The question is which of 14 crystals that contain tellurium has an effective hole mass of 0.16 mₑ, within 0.03 mₑ. I answer it by calculating the candidates one after another with r2SCAN in VASP 6.6.1. The starting point was a set of structures relaxed earlier with PBEsol. I start from earlier calculations, which give the band gap for every candidate:

```
candidate      structure  band gap (eV)
Mg3Te2Se            Imm2           2.80
TlBiTeSe             R3m           0.43
SrTe           rock salt           2.04
BiSbTe2S              Pm           0.45
Mg2Te3O8            C2/c           3.75
MnCdTe2             P3m1           0.99
Mg3Te2Se           P-3m1           1.01
Zn3CdTe4            P3m1           1.52
BaSrTe2O6             Pm           2.37
Mg8Hg4TeSe4S7       P3m1           1.09
MgHgTeSe             R3m           0.71
Mg8Hg4Te7Se4S       P3m1           0.71
LiZnPTeSe3            P1           1.40
LiZnPTe2Se2           C2           1.14
```

Earlier results for crystals that contain tellurium show that those with a larger band gap mostly have a larger effective hole mass, and I used this to guide my choice. Starting with Mg8Hg4TeSe4S7, I get 0.31 mₑ for the effective hole mass. The value is above the target. I therefore chose MgHgTeSe, with its smaller band gap of 0.71 eV, and got 0.17 mₑ. This crystal meets the target of 0.16 mₑ, and I stopped the search here.